At what share of S replaced by Se does the band gap of ZnS (zinc blende) reach 2.0 eV, to within 0.1 eV? We answer this with calculations using vdW-DF3-opt2 in Quantum ESPRESSO 7.5. Runs are available only at 0, 25, 50, 75 and 100 %, and no intermediate settings may be used.

Starting at 100 %, we find 1.1 eV. With the first setting taken from one end of the range, the value it gives is too low, and so the search can only continue in one direction. Moving on to 50 %, we obtain 1.4 eV. The value moved the right way, though not far enough. A run further on, at 0 %, gives 2.0 eV. This is within the tolerance of the target, so the search ends here.